Isotropic strain and the volume per atom of WSi2 (I4/mmm)

The search described here concerns the isotropic strain at which the volume per atom of WSi2 (I4/mmm) attains 14.9 Å³, allowing a deviation of 0.1 Å³. It relies on calculations with PBE, run in the unnamed plane-wave code. For this purpose, computations are limited to the values -3, -2.5, -2, -1.5, -1, -0.5, 0, +0.5, +1, +1.5, +2, +2.5 and +3 %.

A first calculation is carried out at +0.5 % and returns 13.9 Å³.
The result so far is too low. The relation that a stretched lattice has more volume per atom determines the side on which the search continues, and the calculation at +1 % yields 14.1 Å³.
A straight line through the last two runs reaches the target at about +3.00 %. The nearest available setting is +3 %, which gives 14.9 Å³.
The value falls within the accepted tolerance, which brings the search to an end after three runs.